The task is to find, among 14 gallium-doped crystals, a crystal whose substitution energy is 1.35 eV, allowing a deviation of 0.09 eV. We calculate the candidates one after another with PBE in VASP 6.6.1.

Earlier calculations have already given the change in volume per atom of every candidate. These values are collected in the following table.

```
candidate   crystal structure                      defect  change in volume (%)
Mg2ZnO3                  Immm  Ga-doped, cell of 30 atoms                 1.751
ZrHfCu2Si4               P4mm  Ga-doped, cell of 32 atoms                 0.578
ZnAlInS4                  R3m  Ga-doped, cell of 28 atoms                −1.587
ZnHgS2                   P3m1  Ga-doped, cell of 36 atoms                 1.334
Si2SnC3                  P3m1  Ga-doped, cell of 24 atoms                −2.724
SnC                 rock salt  Ga-doped, cell of 32 atoms                −1.323
Mg2Zn5O7                  R3m  Ga-doped, cell of 42 atoms                 0.627
AlCuPt2                P4/mmm  Ga-doped, cell of 32 atoms                 0.265
CaMnSi                 P4/nmm  Ga-doped, cell of 24 atoms                 0.915
Sr2HfSnO6                I4/m  Ga-doped, cell of 40 atoms                −0.877
Ti2CuS4                spinel  Ga-doped, cell of 28 atoms                 1.092
Si3N4                   Fd-3m  Ga-doped, cell of 28 atoms                 2.328
Cu2ZnSnS4                 I-4  Ga-doped, cell of 32 atoms                −1.721
MgB2                   P6/mmm  Ga-doped, cell of 24 atoms                −0.673
```

It helps to know a trend seen in earlier results for gallium-doped crystals: a larger change in volume per atom usually comes with a higher substitution energy. We rely on this trend when picking candidates. For the first run we choose Ga-doped ZnHgS2, and obtain 0.88 eV. We are below the target, so we look for a larger change in volume per atom. The choice falls on Ga-doped Mg2ZnO3, with 1.751 %, which gives 1.31 eV. Its value matches the target of 1.35 eV within the tolerance, so this crystal is the one we sought.